Which biaxial strain in the (0001) plane gives WS2 (P6_3/mmc) a minimum direct gap of 2.13 eV, within 0.02 eV? Runs with PBE in CP2K settle this. Before these calculations, the structures were relaxed with PBE+D3(BJ). We may carry out runs at -3, -2, -1 and 0 % and at no intermediate or additional settings.

A first calculation at 0 % yields 1.84 eV. Since the first run was already at an end of the range and came out too low, all remaining settings lie on one side. -2 % is next and gives 2.14 eV. That is close enough to the target, so we stop here.